The question is which of 9 crystals that contain zinc has an effective hole mass of 0.93 mₑ, within 0.03 mₑ. I calculate the effective hole mass for one candidate at a time with WC in GPAW. Before these calculations, I had relaxed the crystal structures with PBE. For each candidate the band gap is available from earlier calculations and is listed here.

| candidate | structure | band gap (eV) |
|---|---|---|
| MgZnSiGeO6 | R3 | 3.3 |
| ZnGeCl6 | R-3 | 1.3 |
| ZnCd4HgS6 | Cm | 0.7 |
| ZnPbSeS | P3m1 | 0.7 |
| CdZnS2 | P3m1 | 1.1 |
| ZnCdTe2 | R3m | 0.5 |
| ZnSe | wurtzite | 1.0 |
| Mg3Zn2Be3S8 | C2/m | 1.0 |
| Zn4Te3Se | P3m1 | 0.5 |

Earlier results for crystals that contain zinc show that those with a larger band gap mostly have a larger effective hole mass. I use this to guide the choice of the next candidate.

I begin with Zn4Te3Se and obtain an effective hole mass of 0.18 mₑ.

The value is below the target. I move to ZnGeCl6, whose band gap is larger (1.3 eV), and obtain 0.92 mₑ.

The result is close enough to 0.93 mₑ, so this crystal is my answer.